The task is to find, among 9 crystals of space group Pna2_1, one with a mean nearest-neighbour distance of 2.495 Å within 0.030 Å. Candidates are calculated one after another using r2SCAN in the unnamed code. The mean atomic mass needs no calculation, as it is known for all candidates. It is shown in the table below.

| candidate | mean atomic mass (u) |
|---|---|
| NaInS2 | 50.5 |
| GaCuO2 | 41.3 |
| ZnSnN2 | 53.0 |
| ZnGeN2 | 41.5 |
| NbSbO4 | 46.4 |
| Ga2O3 | 37.5 |
| CdGeN2 | 53.3 |
| ZnHgSe2 | 106.0 |
| InAgS2 | 71.7 |

Among crystals of space group Pna2_1, a higher mean atomic mass has mostly gone with a larger mean nearest-neighbour distance in earlier results. This helps us decide which candidate to try. For ZnSnN2, the first candidate, the calculated mean nearest-neighbour distance is 2.050 Å. Since the value is too low, we try InAgS2, whose mean atomic mass is higher at 71.7 u. The result is 2.494 Å. As this falls within the tolerance, the search ends with this crystal, after two runs in total.